Finding a wanted density among crystals that contain caesium

Target: a density of 3.2 g/cm³, within 0.1 g/cm³. Candidates: 12 crystals that contain caesium. Each is calculated with HSE06 in VASP, one at a time. For each candidate, the mean atomic mass is known in advance. The values are:

| candidate | structure | mean atomic mass (u) |
|---|---|---|
| CsPbIBr2 | Pmn2_1 | 125.4 |
| CsZnP | P-6m2 | 76.4 |
| CsMg4As2P | P4/mmm | 51.4 |
| Cs2AgBiBr6 | Fm-3m | 106.2 |
| Cs2Rb2Br2O | I4/mmm | 87.5 |
| CsBaI3 | Cmcm | 130.2 |
| CsPbI3 | Cmcm | 144.2 |
| CsSnI3 | Cmcm | 126.5 |
| CsCaI3 | Cmcm | 110.7 |
| Cs3RbPb4Br12 | Im-3m | 113.6 |
| Cs2Pb2I3Br3 | Pmc2_1 | 130.1 |
| CsNO3 | R3m | 39.0 |

In earlier results for crystals that contain caesium, mean atomic mass and density mostly rise together. We pick candidates with this in mind.

The search begins with CsSnI3. The calculated density is 4.5 g/cm³.

To bring the value down, a crystal with a lower mean atomic mass is chosen. This is CsMg4As2P (51.4 u), which gives 3.2 g/cm³.

This meets the target of 3.2 g/cm³. The search ends here.